Calculations with PBEsol in VASP 6.6.1 were used to establish the biaxial strain in the (0001) plane at which AlAuO2 (P6_3/mmc) attained a mean nearest-neighbour distance of 1.962 Å, with a tolerance of 0.001 Å. The grid of settings comprised -1, -0.5, 0, +0.5 and +1 % only.

The initial setting was 0 %, giving 1.966 Å.

The value obtained so far was too high. Since stretching a crystal usually moves its atoms apart, the next run used −0.5 %, which gave 1.963 Å.

The result met the target of 1.962 Å within the tolerance, so no further runs were made.